## Minimum direct gap across crystals that contain silicon

Search among 10 crystals that contain silicon for one with a minimum direct gap of 2.81 eV, with a tolerance of 0.20 eV. The minimum direct gap of each candidate is calculated in turn, with r2SCANh in VASP 6.6.1. Before these calculations, all crystal structures had been relaxed with r2SCAN. Candidates and their known mean atomic mass:

```
candidate	structure	mean atomic mass (u)
CrSi2	P6_222	36.1
Si3N4	P6_3/m	20.0
Si3GeO8	Pmmm	23.7
BaTiSi3O9	P-6c2	29.5
MgSiAsP	I2_12_12_1	39.6
ZrSiO4	R-3m	30.6
SiGe	P-6m2	50.4
CaSiAsP	I2_12_12_1	43.5
Ag2SiTe3	Cmc2_1	104.4
CdSiAsP	I2_12_12_1	61.6
```

Within crystals that contain silicon, earlier results mostly pair a higher mean atomic mass with a smaller minimum direct gap. The selection follows this. A first calculation on Si3GeO8 returns 5.95 eV. The result lies above the target, so the search moves to a higher mean atomic mass. CdSiAsP, at 61.6 u, gives 1.96 eV. The linear estimate from the last two results is a mean atomic mass of about 53.5 u. Of the crystals left, SiGe, at 50.4 u, is nearest, and it gives 1.28 eV. So the rule of thumb fails for SiGe, whose result moved away from the target. Other factors besides mean atomic mass are at work, and the search continues. With the value too low, ZrSiO4 comes next for its lower mean atomic mass of 30.6 u, and it gives 2.73 eV. Found it. This crystal meets the tolerance after four runs.